Formation energy as a selection criterion for crystals that contain magnesium

Among 8 crystals that contain magnesium, one is sought whose formation energy lies within 0.0900 eV/atom of −1.2108 eV/atom. The formation energy is obtained candidate by candidate from PBEsol calculations in VASP.

Values of the volume per atom from earlier calculations are given for each candidate in the table below.

\begin{tabular}{lrr}
\hline
candidate & structure & volume per atom (Å³) \\
\hline
Mg2ZnCdO4 & Pm & 12.876 \\
Mg5TeSe2S2 & R3m & 25.917 \\
LaMgScO4 & Aem2 & 12.480 \\
MgZnO2 & P6\_3mc & 11.869 \\
MgZnCd2O4 & R3m & 13.950 \\
CaMg2SbN & P4/mmm & 18.327 \\
Mg4ScAlO7 & P6\_3/mmc & 11.287 \\
Mg2Pb2Te3Se & Fmm2 & 37.422 \\
\hline
\end{tabular}

In earlier results for crystals that contain magnesium, those with a larger volume per atom have mostly shown a higher formation energy. The search makes use of this. Starting with Mg4ScAlO7, one obtains −2.9771 eV/atom. With the result below the target, Mg5TeSe2S2 follows, having a volume per atom of 25.917 Å³, which is larger. Its result is −1.1877 eV/atom. As the value meets the target of −1.2108 eV/atom within the tolerance, the search ends with this crystal.